Target: band gap of ZrTi3O8 (P-4m2) at 1.910 eV ± 0.010 eV. Variable: strain along [001] under uniaxial stress. Method PBE, program SIESTA. Runs are available only at -3, -1.5, 0, +1.5 and +3 %.

At 0 %: 2.027 eV. Too high. One run does not show the direction, so a second run at +1.5 %: 2.086 eV. A line through the last two results gives about -3.0 %. Nearest setting is -3 %, result 1.908 eV. This is within the tolerance around the target of 1.910 eV, so the search ends here after three runs.